# Tuning the lattice parameter c of Al6Cu2Ru (I4/mmm) by pressure

At what pressure is the lattice parameter c of Al6Cu2Ru (I4/mmm) equal to 17.2697 Å, within 0.0100 Å? We answer with LDA runs in VASP 6.6.1. The available settings are limited to 0, 1.5, 3 and 4.5 GPa.

A first run at 1.5 GPa yields 17.3336 Å. With the value too high and given that pressure usually shortens the lattice parameters, the search moves to 4.5 GPa. Result: 17.2071 Å.

A straight line through the last two runs reaches the target at about 3.0 GPa. The nearest available setting is 3 GPa, which gives 17.2673 Å. This is within the tolerance, and the search stops here, after three runs.

The complete sequence of runs is given in the table that follows.

```
pressure (GPa)    c (Å)
1.5             17.3336
4.5             17.2071
3               17.2673
```